The mean nearest-neighbour distance of ZnCdTe2 (Pmn2_1) is to be brought to 2.681 Å, within 0.002 Å, by choosing the biaxial strain in the (001) plane. r2SCAN calculations in VASP are used. The possible settings are -1, 0, +1 and +2 %. Values between them were not calculated.

At 0 %, the first result is 2.694 Å.

The result so far was too high. Since stretching a crystal usually moves its atoms apart, the next run used −1 %. It gave 2.682 Å. The value is within the tolerance of the target, so the search stopped.